A crystal with a set defect formation energy, sought among point defects in crystals that contain strontium

Target: a defect formation energy of 0.53 eV, within 0.10 eV, among 9 point defects in crystals that contain strontium. Each candidate is calculated in turn with r2SCAN in GPAW 26.7.0. The candidates and their maximum shift of a host atom, taken from earlier calculations:

```
candidate   crystal structure                                             defect  max. shift of a host atom (Å)
SrSi2                  P4_132                       Si vacancy, cell of 23 atoms                            0.4
BaSrCd4As4              P-3m1  Cd-on-As antisite (4-fold site), cell of 30 atoms                            0.1
BaSr3F8                 Pm-3m                   H interstitial, cell of 25 atoms                            0.0
Sr3AsBr3                Pm-3m                  Br interstitial, cell of 29 atoms                            1.6
SrHBr                  P4/nmm                        H vacancy, cell of 23 atoms                            0.0
SrAgAs               P6_3/mmc                As-on-Ag antisite, cell of 24 atoms                            0.1
CsSrCl3                  Cmcm         Cl vacancy (5-fold site), cell of 29 atoms                            0.0
SrCl2                fluorite                       Cl vacancy, cell of 23 atoms                            0.0
SrH2                     Pnma                  Li interstitial, cell of 25 atoms                            0.4
```

The choice was guided by earlier results for point defects in crystals that contain strontium: where the maximum shift of a host atom is larger, the defect formation energy is mostly lower.

For the Cd-on-As antisite in BaSrCd4As4, taken first, the defect formation energy is 2.92 eV. Too high. Next comes the Si vacancy in SrSi2, whose maximum shift of a host atom is larger (0.4 Å). Result: 0.47 eV. This crystal meets the target. The search was completed in two runs.